Which of 10 crystals of space group Cmmm reaches a Debye temperature of 875.2 K, within 9.0 K? We compute candidates one by one using SevenNet-0 in SevenNet 0.13.0.

For guidance we list the known mean atomic mass of each candidate:

```
candidate	mean atomic mass (u)
Ba3ZrSn2O9	58.98
MnCo2Pd5	88.11
Na2YSe2F	51.97
Mg3CdH8	16.12
CrWSi4	58.03
Bi4TeSeO4	110.65
ZrHfS2O2	60.97
Nb3VO8	38.14
Sr2Ca4GeSnO2	55.89
SiGeO4	27.45
```

The choice follows a trend from earlier results: in crystals of space group Cmmm, the mean atomic mass and Debye temperature mostly move in opposite directions, so a higher mean atomic mass points to a lower Debye temperature.

The calculation for ZrHfS2O2, our first pick, gives 375.6 K.

Too low. We pick SiGeO4 with a lower mean atomic mass of 27.45 u and obtain 872.6 K.

The result meets the target of 875.2 K, so this crystal is the answer.